Share of S replaced by Se required for a given band gap of GaAg2BS4 (I-4)

For GaAg2BS4 (I-4), the share of S replaced by Se was sought at which the band gap equals 2.5 eV to within 0.1 eV, using the unnamed code with HSE06. Of all conceivable settings, runs are possible only at 0, 25, 50, 75 and 100 %.

An initial calculation at 0 % resulted in 2.8 eV. A value that was too high was obtained with the first run, which used an extreme setting. Settings on one side only are left to be tried. 50 % was run next and yielded 2.3 eV. A straight line through the last two runs reaches the target at about 30 %. The nearest available setting, 25 %, gave 2.5 eV. The target of 2.5 eV is thereby met within the tolerance, and the search was stopped.